A worked example: thickness of a film with (100) faces and the density of states near the Fermi level of NbWSi2Ge2 (C2/m)

Our question: at what thickness of a film with (100) faces does the density of states near the Fermi level of NbWSi2Ge2 (C2/m) reach 0.512 states/eV per atom, within 0.008 states/eV per atom? We answer it with r2SCAN calculations in VASP 6.6.1. We can only run the calculation at a fixed set of settings. These are 4.1, 8.1, 12.2 and 16.3 Å.

First try: 16.3 Å. This gives 0.419 states/eV per atom. We started at the extreme setting. The value was too low. So we can only move in one direction, and 12.2 Å comes next. It gives 0.497 states/eV per atom. The value improved but has not reached the target. We push on to 8.1 Å. This gives 0.518 states/eV per atom. The result lies within the tolerance. The search is over after three runs.